This search runs through 8 crystals of space group Imm2, one calculation at a time, until one has a Debye temperature of 869 K, within 20 K. All calculations use GFN1-xTB in tblite 0.8.0.

The mean atomic mass of every candidate is already known and is listed in the table below.

```
candidate  mean atomic mass (u)
SiGe7Sn2                   77.4
Al3AsP2                    36.3
B3AsP2                     28.2
In3AsP2                    80.2
SiC                        20.0
Ga3AsP2                    57.7
In5As3P2                   86.1
Al3As2P                    43.6
```

In earlier results for crystals of space group Imm2, the mean atomic mass and the Debye temperature have mostly moved in opposite directions, so that a higher mean atomic mass meant a lower Debye temperature. The search follows this trend. The calculation for B3AsP2, the first candidate, gives 838 K. The result is below the target. Turning to a crystal with a lower mean atomic mass, we pick SiC (20.0 u) and get 880 K. The target of 869 K has now been reached closely enough, and this crystal ends the search after two runs.